Finding the biaxial strain in the plane normal to [001] that gives MgS (rock salt) the wanted volume per atom

For MgS (rock salt), I look for the biaxial strain in the plane normal to [001] that brings the volume per atom to 17.13 Å³, with a tolerance of 0.10 Å³. Each run is an r2SCAN calculation in the unnamed code. The settings at which I am able to carry out runs are -4.53, -2.2, 0 and +3.66 %.

My first run is at 0 %. The result is 17.61 Å³.

My result is too high at this point. Since stretching a crystal usually gives it more volume, the next setting should be -4.53 %. It gives 16.51 Å³.

If I draw a straight line through the last two results, it meets the target near -2.0 %. I run the closest available setting, -2.2 %, and obtain 17.07 Å³.

That is close enough to the target of 17.13 Å³, and I stop after three runs.

For reference, here are all the runs from this section, in the order I carried them out.

| strain (%) | volume per atom (Å³) |
|---|---|
| 0 | 17.61 |
| -4.53 | 16.51 |
| -2.2 | 17.07 |